## The density of crystals of space group P3m1: locating a target value

The question to be answered is which of 14 crystals of space group P3m1 has a density of 16.6 g/cm³, within 0.3 g/cm³. The density is calculated for one candidate at a time with PBEsol in VASP. The following table gives the known mean atomic mass of every candidate.

| candidate | mean atomic mass (u) |
|---|---|
| Fe6Si3Ge2Sn | 57 |
| In4Ag3Au | 122 |
| HfCo2Cu | 90 |
| GaAlAs2 | 62 |
| Ta2NbP3 | 91 |
| Y2AlGaN4 | 41 |
| ZnCd5S6 | 68 |
| Zn3HgS4 | 66 |
| GaIn5SbAs5 | 95 |
| Y3GaN4 | 49 |
| Ge3Sn | 84 |
| Ga4PN3 | 44 |
| Ni2PF | 42 |
| Ni2CuIr3 | 126 |

The selection is guided by earlier results for crystals of space group P3m1, in which a higher mean atomic mass mostly accompanies a higher density.

For Fe6Si3Ge2Sn, taken first, the density comes out as 7.0 g/cm³. As the result is too low, Ni2CuIr3 is taken next, its mean atomic mass of 126 u being higher. The calculation gives 16.5 g/cm³. The crystal sought has thus been found, after two runs.